I want to find the pressure at which La2H2C (I-4m2) has a lattice parameter a of 3.820 Å, to within 0.020 Å. The runs use PBEsol in VASP. Runs are possible only at the following settings: 0, 2, 4 and 6 GPa.

I start at 0 GPa, which gives 4.178 Å.
So far the result is too high. It is known that pressure usually shortens the lattice parameters. That points to 4 GPa as the next setting, and it gives 3.945 Å.
A straight line through the last two runs reaches the target at about 6.1 GPa. The nearest available setting is 6 GPa, which gives 3.823 Å.
That is close enough to the target of 3.820 Å, and the search stops after three runs.